# Biaxial strain in the (001) plane needed for a given mean nearest-neighbour distance in MgZnF4 (Cmmm)

For MgZnF4 (Cmmm), the aim is to locate the biaxial strain in the (001) plane at which the mean nearest-neighbour distance equals 1.9309 Å within 0.0020 Å. The runs below were done with LDA in Quantum ESPRESSO 7.5. Calculations for this entry are available only at -2.25, -1.5, -0.75 and 0 %.

A first calculation at 0 % returns 1.9647 Å. The value so far is too high, and since stretching a crystal usually moves its atoms apart, the next setting to try is -1.5 %, which gives 1.9435 Å. Taking a straight line through the previous two runs, the target falls at about -2.39 %, and the closest setting that can be used, -2.25 %, produces 1.9314 Å. This result lies within the tolerance, and the search ends.